Setting the formation energy of Al5InAs5P (Cm) by share of Al replaced by Ga

Which share of Al replaced by Ga gives Al5InAs5P (Cm) a formation energy of −0.3343 eV/atom? A deviation of up to 0.0060 eV/atom is accepted. The formation energy is calculated with PBEsol in Quantum ESPRESSO. Runs are possible only at 0, 40, 60, 80 and 100 %.

We start at 100 % and get −0.2931 eV/atom.

The value from the first run is too high. That run used an extreme setting, so every remaining setting lies on one side. We try 60 % next and get −0.3362 eV/atom.

This is within the tolerance. The search ends.

Between the runs, interpolation gives about 61.8 % for exactly −0.3343 eV/atom.